The question is which pressure gives AlB3N4 (Imm2) a lattice parameter c of 4.7151 Å, within 0.0004 Å. It was answered by calculations with PBE+D3(BJ) in SIESTA 5.4.2. Bear in mind that we can only look at 0, 0.5, 1 and 2 GPa, since those are the settings for which runs can be done here.

The search begins at 0 GPa, which gives 4.7194 Å. The value so far is too high. Since pressure usually shortens the lattice parameters, the next setting to try is 1 GPa, which gives 4.7152 Å. The run at 1 GPa gives 4.7152 Å, which lies within tolerance of the target, so the search stops after two runs.